Looking for a target minimum direct gap among films with (110) faces that contain oxygen

Using LDA in VASP, we calculate the minimum direct gap of 13 films with (110) faces that contain oxygen one by one until one comes within 0.20 eV of 4.52 eV.

For each candidate, the mean nearest-neighbour distance is already known from earlier calculations:

| candidate | crystal structure | film | mean nearest-neighbour distance (Å) |
|---|---|---|---|
| MgCd3O4(110) | – | 14 Å, Mg at the surface | 2.071 |
| HfO2(110) | rutile | 13.5 Å | 1.992 |
| SrO(110) | rock salt | 9.0 Å | 2.428 |
| Ta2O5(110) | Cmmm | 11.0 Å | 1.899 |
| SiO2(110) | rutile | 8.8 Å | 1.726 |
| ZrHfO4(110) | I4_1/a | 7.1 Å | 1.997 |
| CdO(110) | – | 14 Å, Cd at the surface | 2.137 |
| TiO2(110) | I4_1/amd | 5.3 Å | 1.803 |
| MgZnO2(110) | P4/mmm | 8.4 Å | 2.086 |
| ZrSiO4(110) | I4_1/amd | 9.3 Å | 1.712 |
| GaPO4(110) | C222_1 | 14.5 Å | 1.584 |
| Si6SbN5O3(110) | – | 14 Å, Sb at the surface | 1.716 |
| Sc2Si2O7(110) | C2/m | 15.1 Å | 1.702 |

Earlier results for films with (110) faces that contain oxygen show that those with a larger mean nearest-neighbour distance mostly have a smaller minimum direct gap. We use that to pick the next candidate.

We start with SrO(110), which gives 1.68 eV. That is too low, so we pick a crystal with a smaller mean nearest-neighbour distance next: HfO2(110), whose mean nearest-neighbour distance is 1.992 Å. It gives 3.77 eV. A linear estimate based on the last two results lands at a mean nearest-neighbour distance of about 1.836 Å. The nearest remaining candidate, TiO2(110) (1.803 Å), gives 2.81 eV. The result for TiO2(110) went the wrong way, so the mean nearest-neighbour distance alone does not decide it. We continue with the search. Since that falls short, we go for a smaller mean nearest-neighbour distance. GaPO4(110), with a mean nearest-neighbour distance of 1.584 Å, gives 4.38 eV. So this crystal matches within the tolerance, and the search stops here.